### Adjusting the biaxial strain in the (0001) plane to set the volume per atom of Pt2Si (P-62m)

The question was at which biaxial strain in the (0001) plane the volume per atom of Pt2Si (P-62m) would reach 15.009 Å³, within 0.020 Å³. Calculations with PW91 in SIESTA 5.4.2 were used to answer it. Calculations could be performed at -2.4, -1.2, 0, +1.2 and +2.4 %, and at these settings alone.

Starting at 0 %, the calculation gave 14.976 Å³.

The value obtained so far was too low. Since stretching a crystal usually gives it more volume, the next run used +2.4 %, which gave 15.130 Å³.

With the target between the values at 0 % and +2.4 %, the search continued at +1.2 %, in between, where it gave 15.052 Å³.

Neither of the neighbouring settings 0 % and +1.2 % gave a result within the tolerance, although the target of 15.009 Å³ lay between them. Of the two, 0 % was closer, with 14.976 Å³. By a straight line between the results, the target corresponded to about +0.5 %.